# Volume per atom of NiPtGe2 (P2_1/m) as a function of biaxial strain in the (001) plane

This run series determines the biaxial strain in the (001) plane at which the volume per atom of NiPtGe2 (P2_1/m) reaches 15.383 Å³, within 0.010 Å³. Each run is a PET-OMat-S calculation in UPET. Only the settings -1, -0.5, 0, +0.5 and +1 % are available for runs.

The starting setting is 0 %. The calculated value there is 15.335 Å³. The value so far is too low. Since stretching a crystal usually gives it more volume, the next setting is taken from the side this points to. That setting is +0.5 %. It gives 15.387 Å³. The target of 15.383 Å³ is reached within the tolerance. The search stops after two runs.